### Adjustment of the minimum direct gap of Ga2O3 (C2/m) by variation of the biaxial strain in the (001) plane

The question is at which biaxial strain in the (001) plane the minimum direct gap of Ga2O3 (C2/m) reaches 2.24 eV, within 0.03 eV. It is answered by PBE calculations in Quantum ESPRESSO 7.5. Runs may be carried out at -1.5, 0, +1.5 and +3 %, and at no other settings.

The first run is made at 0 %, and 2.03 eV is obtained.

The result is too low, and the direction cannot be told from a single run. At -1.5 %, 2.22 eV is then found.

This result is accepted, as it falls within the tolerance of the target. The search required two runs.